**Progress on adjusting biaxial strain in the (010) plane to bring the mean nearest-neighbour distance of GeSb2Te3Se (Cm) to a target value**

For GeSb2Te3Se (Cm), the task is to tune the biaxial strain in the (010) plane until the mean nearest-neighbour distance is 2.8980 Å, within 0.0010 Å. Each setting is calculated with rev-vdW-DF2 in VASP. The available settings are -3, -2, -1 and 0 %, and any answer must come from this list.

A first run at 0 % yields 2.9038 Å. Our current value was too high. Physics helps here: stretching a crystal usually moves its atoms apart. That fixes the side of the next setting, -1 %, and the run there gave 2.8980 Å. That meets the target of 2.8980 Å within the tolerance, which ends the search after two runs.